The biaxial strain in the plane normal to [111] at which BaTiO3 (cubic perovskite) reaches a given shortest interatomic distance

This part of the data set asks at which biaxial strain in the plane normal to [111] the shortest interatomic distance of BaTiO3 (cubic perovskite) reaches 1.995 Å, within 0.001 Å. The answer comes from calculations with PBEsol in the unnamed code. The settings covered by the runs are 0, +1, +1.5 and +2.5 %. No other settings can be checked with this data.

Starting at +1.5 %, the calculation gives 2.000 Å. The value so far is too high. Since stretching a crystal usually moves its atoms apart, the next run uses 0 %, which gives 1.985 Å. From a straight line through the last two points, the target lies at about +1.00 %. The run at +1 %, which is closest to that, gives 1.995 Å. The result is within the tolerance, so the search stops here.

All runs from this section appear in the table that follows, listed in the order they were made.

| strain (%) | shortest distance (Å) |
|---|---|
| 1.5 | 2.000 |
| 0 | 1.985 |
| 1 | 1.995 |